## Screening crystals of space group P6_322 for a given value of formation energy

The task is to find, among 8 crystals of space group P6_322, a crystal whose formation energy lies within 0.0400 eV/atom of −0.2409 eV/atom. Candidates are calculated one after the other with PET-OMAD-S in UPET.

Each candidate's mean atomic mass is known beforehand and is shown in the following table.

| candidate | mean atomic mass (u) |
|---|---|
| Al5W | 53.1 |
| TaAl5 | 52.6 |
| Nb3C2N | 52.8 |
| Al5Mo | 38.5 |
| Hf3CN2 | 95.9 |
| Nb3CN2 | 53.1 |
| NbAl5 | 38.0 |
| ZrMo2N3 | 54.2 |

Since earlier results for crystals of space group P6_322 show that those with a higher mean atomic mass mostly have a lower formation energy, the mean atomic mass of each candidate offered a guide to where its formation energy would lie. The search starts with Nb3CN2, which gives a formation energy of −1.1130 eV/atom. This is too low, so a crystal with a lower mean atomic mass is next: NbAl5, whose mean atomic mass is 38.0 u. It gives −0.2342 eV/atom. This crystal is the one that was looked for, and the search ends after two runs.